Adjusting biaxial strain in the (001) plane to reach a chosen volume per atom in Ta3NbC4 (C2/m)

Here the biaxial strain in the (001) plane is varied until the calculated volume per atom of Ta3NbC4 (C2/m) lies within 0.02 Å³ of 11.30 Å³. All runs use PBEsol in VASP. The available settings are 0, +1, +2 and +3 %, and runs at any other setting are not possible.

The initial run is made at 0 % and returns 10.98 Å³.
It is known that stretching a crystal usually gives it more volume. With the value so far too low, the workflow continues on the side this indicates and calculates +2 %, which yields 11.30 Å³.
This meets the target within the allowed tolerance, and the search ends with two runs in total.